At which strain along [001] under uniaxial stress does the minimum direct gap of NaHO (P2_1/m) come to 6.889 eV? We accept results within 0.006 eV. The calculations use GLLB-SC in GPAW. The relaxation of the structures was done beforehand, with PBE. The runs are limited to -1.6, -0.8, 0, +0.8 and +1.6 %.

We start at -1.6 %. The result is 6.929 eV.
The search started at one end of the range, and the result was too high. That leaves only the settings on one side. I chose -0.8 % for the next run. The result was 6.907 eV.
The last two runs give a linear estimate of about -0.15 %. The nearest available setting is 0 %. It gives 6.878 eV.
The settings -0.8 % and 0 % are neighbours. The target of 6.889 eV lies between their results. Neither result is within the tolerance. The closest one is 0 %, with 6.878 eV. A straight line between the two results reaches the target at about -0.30 %.